Among 11 crystals of space group Cmmm that contain oxygen, one with a density of 5.97 g/cm³, within 0.10 g/cm³, is sought. Calculations use PBE in CP2K 2026.2, one candidate per run. Candidates and their mean atomic mass, known beforehand:

| candidate | mean atomic mass (u) |
|---|---|
| SnTeO4 | 51.7 |
| MoSiO4 | 31.3 |
| La3NbO7 | 56.5 |
| La2LuAl3O9 | 45.2 |
| VMnO4 | 28.3 |
| MoS2O9 | 25.3 |
| Ta2O5 | 63.1 |
| Nb2O5 | 38.0 |
| Ba2SrSn3O9 | 57.5 |
| Ge3PbO8 | 46.1 |
| V2O5 | 26.0 |

Earlier results for crystals of space group Cmmm that contain oxygen mostly pair a higher mean atomic mass with a higher density. The next candidate is chosen on that basis.

1. The search starts with Nb2O5: density is 4.47 g/cm³.
2. The result is below target. Next is SnTeO4, with a higher mean atomic mass of 51.7 u, giving 6.05 g/cm³.

The target is met within the tolerance, and this crystal ends the search.